### A crystal with the chosen substitution energy among cadmium-doped crystals

This entry searches 17 cadmium-doped crystals for one with a substitution energy of 0.9 eV, allowing 0.2 eV. I calculate candidates in turn with MACE-MPA-0+D3(BJ), using MACE 0.3.16.

Earlier calculations provide the distance to the site's neighbours for all candidates, listed here.

| candidate | crystal structure | defect | mean distance to neighbours (Å) |
|---|---|---|---|
| AlGaInN3 | Cm | Cd-doped, cell of 36 atoms | 2.18 |
| Na2S | Pnma | Cd-doped, cell of 24 atoms | 2.73 |
| InAlN2 | P3m1 | Cd-doped, cell of 36 atoms | 2.25 |
| BaTiO3 | Amm2 | Cd-doped, cell of 40 atoms | 2.23 |
| GaInAs2 | R3m | Cd-doped, cell of 28 atoms | 2.61 |
| AlAgO2 | Pna2_1 | Cd-doped, cell of 32 atoms | 2.16 |
| AlGa3As2P2 | Cm | Cd-doped, cell of 32 atoms | 2.55 |
| Sc2GaInO6 | R3 | Cd-doped, cell of 40 atoms | 2.27 |
| GaInSe2 | P-3m1 | Cd-doped, −1.2% biaxial strain in the (0001) plane, cell of 32 atoms | 2.67 |
| AlIn5P6 | Pm | Cd-doped, cell of 24 atoms | 2.55 |
| Ga2SeS | P-6m2 | Cd-doped, cell of 32 atoms | 2.54 |
| NaLi4F5 | I4/mmm | Cd-doped, cell of 50 atoms | 2.22 |
| Li5CuCl6 | P3m1 | Cd-doped, cell of 36 atoms | 2.56 |
| ScAlGaN3 | P3m1 | Cd-doped, cell of 36 atoms | 2.22 |
| In3AgP2Se2 | P-4m2 | Cd-doped, cell of 32 atoms | 2.57 |
| KNa4Cl5 | R-3m | Cd-doped, cell of 30 atoms | 2.77 |
| InCuSe2 | I-42d | Cd-doped, cell of 32 atoms | 2.64 |

Earlier results for cadmium-doped crystals show that those with a larger distance to the site's neighbours mostly have a lower substitution energy. This guides the choice of the next candidate.

First candidate: Cd-doped AlIn5P6, with a substitution energy of 0.4 eV. Since the value is too low, a smaller distance to the site's neighbours is needed. Cd-doped Ga2SeS has 2.54 Å and gives 0.8 eV. So this is the crystal that fits the target of 0.9 eV. The search ends after two runs.